Search for a target electron affinity among films with (010) faces

For 8 films with (010) faces, the question is which one reaches an electron affinity of 3.53 eV within 0.06 eV. One candidate after another is calculated with PBE0@PBE, using GPAW 26.7.0. The calculations start from structures previously relaxed with PBE.

For each candidate, the band gap is known from earlier calculations and is given here.

| candidate | crystal structure | film | band gap (eV) |
|---|---|---|---|
| YTaO4(010) | P2/c | 16.6 Å | 6.733 |
| InAlN2(010) | Pmc2_1 | 5.8 Å | 2.808 |
| AlGa4As5(010) | Cm | 6.1 Å | 1.647 |
| SrMgF4(010) | Cmc2_1 | 14.7 Å | 9.203 |
| TaNbO5(010) | Cm | 9.6 Å | 4.797 |
| Al2AsP(010) | Cm | 11.9 Å | 2.457 |
| Li3Zn2SbO6(010) | C2/m | 4.6 Å | 4.513 |
| Si2P2O(010) | Cmc2_1 | 9.5 Å | 2.514 |

Previous results show a trend within films with (010) faces: a larger band gap mostly goes with a smaller electron affinity. The search uses this to choose.

1. For the first candidate, Al2AsP(010), the electron affinity comes out as 3.85 eV.
2. The value is above the target. Moving to a larger band gap, the search turns to InAlN2(010) (2.808 eV), which gives 3.53 eV.

InAlN2(010) meets the target with 3.53 eV, after two runs.